Finding a crystal with a target band gap among films that contain aluminium

The aim was to find, among 11 films that contain aluminium, a crystal whose band gap is 0.720 eV to within 0.080 eV. Each candidate was calculated separately using r2SCAN in GPAW.

Earlier calculations provide the mean nearest-neighbour distance for every candidate, as shown in the following table.

```
candidate        crystal structure    film  mean nearest-neighbour distance (Å)
Al2SbP(11-20)                  R3m   8.3 Å                                2.421
AlAs(11-20)               wurtzite  18.0 Å                                2.440
TaNb2Al9(001)                 Immm  17.2 Å                                2.699
AlMoB(001)                    Cmcm   6.2 Å                                2.156
NaAlSi(100)                 P4/nmm  10.3 Å                                2.709
AlN(001)                 rock salt   4.0 Å                                2.024
GaAlAs2(11-20)                 R3m   6.0 Å                                2.442
Ga3AlAs4(11-20)               P3m1   8.0 Å                                2.426
NaAlGe(100)                 P4/nmm  10.4 Å                                2.745
AlTlAsP(11-20)                P3m1   8.2 Å                                2.441
Zr3Al(0001)               P6_3/mmc   7.5 Å                                2.992
```

The choice of the next candidate is guided by earlier results for films that contain aluminium, in which a larger mean nearest-neighbour distance mostly coincided with a smaller band gap. The first candidate is Zr3Al(0001), with a calculated band gap of 0.000 eV. Too low, so NaAlGe(100) was next, as its mean nearest-neighbour distance of 2.745 Å is smaller. The result was 0.000 eV. That is too low, so the next candidate should have a smaller mean nearest-neighbour distance: GaAlAs2(11-20), at 2.442 Å. It gave 0.624 eV. A linear estimate from the last two points places the target near a mean nearest-neighbour distance of 2.395 Å. The closest remaining candidate is Al2SbP(11-20), at 2.421 Å, which yielded 1.252 eV. That is too high, so the next candidate should have a larger mean nearest-neighbour distance: AlTlAsP(11-20), at 2.441 Å. It gave 1.242 eV. After five runs, the search has not found a suitable crystal. The results and the guiding rule place the wanted mean nearest-neighbour distance between 2.441 Å and 2.442 Å, yet no candidate left to try lies in that interval. The nearest value came from GaAlAs2(11-20), with 0.624 eV.